# Finding the biaxial strain in the (010) plane that gives SnO (Pmn2_1) a target maximum zone-centre phonon frequency without LO shift

This page tracks a search for the biaxial strain in the (010) plane that brings the maximum zone-centre phonon frequency without LO shift of SnO (Pmn2_1) to 471.2 cm⁻¹ within 0.6 cm⁻¹, with each run done in VASP at the rVV10 level. Runs are only possible at the following settings: -2.4, -1.2, 0, +1.2 and +2.4 %.

A first run at 0 % comes out at 468.6 cm⁻¹.

Since the value is too low and one point alone gives no direction, we try -2.4 % next, which yields 462.7 cm⁻¹.

A straight line through the last two runs reaches the target at about +1.1 %. The nearest available setting is +1.2 %, and it gives 471.4 cm⁻¹.

The result is within the tolerance, which completes the search after three runs.